The aim here is to find the biaxial strain in the (0001) plane at which the density of SnSe2 (P6_3mc) reaches 6.08 g/cm³ within 0.02 g/cm³, using PBE+D3(BJ) calculations in VASP 6.6.1. Runs are available at -4.5, -3, -1.5 and 0 % and at no other settings, which means the setting in question can only be one of these.

The first run, at 0 %, gives 5.99 g/cm³. It is known that stretching a crystal usually lowers its density. With the current value too low, this pointed the search toward -1.5 %, and the run there gave 6.09 g/cm³.

Since the value is within the tolerance, the search ends at this run, having used two runs in total. By interpolation between the runs, exactly 6.08 g/cm³ would fall at about -1.35 %.